A target elastic constant C11 among crystals of space group R3m that contain carbon

Which of 11 crystals of space group R3m that contain carbon has an elastic constant C11 of 201 GPa, within 10 GPa? Calculations with MACE-MPA-0 in MACE 0.3.16, one candidate at a time, can find out.

The table below lists the formation energy of each candidate, taken from earlier calculations.

\begin{tabular}{lr}
\hline
candidate & formation energy (eV/atom) \\
\hline
Sc2Hf3C4O & -1.2816 \\
MgGeSeC & 0.2653 \\
Si6Ge3SnC4 & 0.1099 \\
TiTaSiC & -0.6147 \\
Si5Ge4C & 0.2306 \\
TaAlWC & -0.2272 \\
HfTa2WC4 & -0.5740 \\
CuSeCN & 0.1692 \\
ZrAlCN & -0.7700 \\
VWC2 & 0.1683 \\
NbSi4C5 & -0.1343 \\
\hline
\end{tabular}

Among crystals of space group R3m that contain carbon, a higher formation energy has mostly gone together with a lower elastic constant C11 in earlier results, and that pattern guides the search.

To begin, MgGeSeC is calculated. Its elastic constant C11 is 110 GPa.

Since the value is below the target, Si6Ge3SnC4 follows, its formation energy of 0.1099 eV/atom being lower. It returns 198 GPa.

The search stops at Si6Ge3SnC4, whose value of 198 GPa meets the target.